### Screening of crystals of four elements for a given effective hole mass

Objective: an effective hole mass of 2.779 mₑ ± 0.100 mₑ among 10 crystals of four elements. Method: HLE16 in VASP, one candidate per run. Structures used here come from an earlier relaxation with r2SCAN.

Starting point: band gap per candidate, from earlier calculations.

| candidate | structure | band gap (eV) |
|---|---|---|
| Al6SbAsP4 | C222 | 2.154 |
| Zn3HgSeS3 | P3m1 | 2.072 |
| LiLuRhSb | F-43m | 0.311 |
| LiScRhSb | F-43m | 0.686 |
| Mg2GaAgS4 | I-42m | 3.473 |
| Hf2AlPt2Sb | I-42d | 0.821 |
| Ga6SbAsP4 | C222 | 1.276 |
| Mg2GaAuS4 | I-42m | 2.654 |
| Zn3CdSeS3 | P3m1 | 2.789 |
| Al4SbAs2P | R3m | 1.120 |

Earlier results for crystals of four elements show that those with a larger band gap mostly have a larger effective hole mass. This guides the choice of candidates.

Zn3CdSeS3 is calculated first and gives 0.601 mₑ.

Since the result is below target, Mg2GaAgS4 is chosen for its larger band gap of 3.473 eV. It gives 2.804 mₑ.

That matches the target of 2.779 mₑ, so this crystal is the one sought. The search is complete after two runs.